This section searches 16 crystals of four elements for one with a mean nearest-neighbour distance of 2.56 Å, within 0.02 Å, calculating one candidate at a time with PBE+D3(BJ) in GPAW.

Already available for all candidates is the mean atomic mass, listed here.

\begin{tabular}{lrr}
\hline
candidate & structure & mean atomic mass (u) \\
\hline
TiTaSe2S2 & P-6m2 & 75.15 \\
GeSnTe2S2 & Pm & 85.11 \\
GaIn5Se5S & Cm & 89.23 \\
Mo4Te3Se2S3 & Pm & 85.06 \\
Sn2TeSe2S & P3m1 & 92.50 \\
ReMo3Se3S5 & Pm & 72.61 \\
VRe3Se3S5 & P3m1 & 83.90 \\
TiPtSn2S8 & P2/m & 61.40 \\
SiGeCO2 & C222\_1 & 28.94 \\
W2Mo2Se7S & P3m1 & 95.37 \\
TiWSe2S2 & P-6m2 & 75.63 \\
TaSn2Se2S4 & P-3m1 & 78.28 \\
Ti2ReMoS8 & P3m1 & 52.86 \\
Bi2TeSeS & Pm & 131.32 \\
BiSbTe2Se & P2/m & 132.98 \\
VMo2Se3S3 & P3m1 & 63.99 \\
\hline
\end{tabular}

In earlier results for crystals of four elements, those with a higher mean atomic mass were mostly the ones with a larger mean nearest-neighbour distance. This is used to pick the next candidate.

The first candidate is TiTaSe2S2, with a mean nearest-neighbour distance of 2.51 Å. For TaSn2Se2S4, chosen for its higher mean atomic mass of 78.28 u after a result that was too low, the calculation gives 2.57 Å. That is close enough to 2.56 Å, so the search stops after two runs.